We determine the biaxial strain in the (001) plane at which BAs (zinc blende) has a minimum direct gap of 3.98 eV. The tolerance is 0.01 eV. Calculations use G0W0@PBE as implemented in ABINIT 10.8.3. Before computing these properties, we relaxed each structure with PBE. Calculations are available only at -2.4, -1.6, -0.8 and 0 %.

We start at 0 %. This gives 4.12 eV.

The opening run, at an extreme setting, returns too high a value. This leaves settings on one side only. With −0.8 %, the result is 4.07 eV.

Fitting a straight line to the last two points gives roughly −2.24 %. The nearest setting we can use is −2.4 %. It returns 3.98 eV.

This is within the tolerance, so no further run is needed.